Finding a crystal with a target defect formation energy among point defects in crystals that contain nitrogen

We search 11 point defects in crystals that contain nitrogen for a defect formation energy of 2.1 eV, within 0.2 eV, and calculate the defect formation energy for one candidate at a time with PET-OMat-S in UPET.

From earlier calculations, I already know the outward shift of the neighbours of every candidate:

```json
[
  {"candidate": "Al2B3N5", "crystal structure": "Cm", "defect": "N vacancy (site 1 of 5), cell of 29 atoms", "mean outward shift of neighbours (Å)": 0.164},
  {"candidate": "HfTiNb2N4", "crystal structure": "Pmm2", "defect": "N vacancy (next to 2 Hf, 2 Nb and 2 Ti), cell of 31 atoms", "mean outward shift of neighbours (Å)": 0.023},
  {"candidate": "ZrMoN2", "crystal structure": "P-6", "defect": "Zr vacancy (3-fold site), cell of 35 atoms", "mean outward shift of neighbours (Å)": 0.008},
  {"candidate": "Zr3Ge3N8", "crystal structure": "C2", "defect": "Ge vacancy (site 2 of 2), cell of 27 atoms", "mean outward shift of neighbours (Å)": 0.238},
  {"candidate": "AlGaIn2N4", "crystal structure": "Pm", "defect": "N vacancy (site 3 of 4), cell of 31 atoms", "mean outward shift of neighbours (Å)": -0.009},
  {"candidate": "YSc6InN8", "crystal structure": "Cmmm", "defect": "N vacancy (next to 2 In and 4 Sc), cell of 31 atoms", "mean outward shift of neighbours (Å)": 0.024},
  {"candidate": "AlN", "crystal structure": "P6_3/mmc", "defect": "Al vacancy, cell of 47 atoms", "mean outward shift of neighbours (Å)": 0.087},
  {"candidate": "Al2GaIn3N6", "crystal structure": "P3m1", "defect": "In vacancy (site 3 of 3), cell of 35 atoms", "mean outward shift of neighbours (Å)": 0.104},
  {"candidate": "ZrHfN2", "crystal structure": "I4_1/amd", "defect": "N vacancy, cell of 31 atoms", "mean outward shift of neighbours (Å)": 0.037},
  {"candidate": "Y3ScAl4In4N12", "crystal structure": "P3m1", "defect": "Y-on-In antisite (site 1 of 2), cell of 24 atoms", "mean outward shift of neighbours (Å)": 0.027},
  {"candidate": "Hf3Nb2CN4", "crystal structure": "R-3m", "defect": "Nb-on-Hf antisite (site 2 of 2), cell of 40 atoms", "mean outward shift of neighbours (Å)": 0.047}
]
```

Earlier results show a trend for point defects in crystals that contain nitrogen. When their outward shift of the neighbours is larger, their defect formation energy is mostly higher as well, so I let this guide the choice.

We begin the search with the N vacancy in Al2B3N5. Its defect formation energy comes out as 4.3 eV. Since the last value is too high, the next candidate is the In vacancy in Al2GaIn3N6, with a smaller outward shift of the neighbours of 0.104 Å. We obtain 5.7 eV. For the In vacancy in Al2GaIn3N6, the result departs from the target, which the rule of thumb does not predict. Other factors besides the outward shift of the neighbours play a role, so we continue. To bring the result down, we look for a crystal with a smaller outward shift of the neighbours. The Zr vacancy in ZrMoN2, at 0.008 Å, gives 3.5 eV. With the result above the target, we turn to a smaller outward shift of the neighbours. The candidate the N vacancy in AlGaIn2N4 has an outward shift of the neighbours of −0.009 Å and gives 2.0 eV. That is close enough to 2.1 eV, and the search ends with this crystal.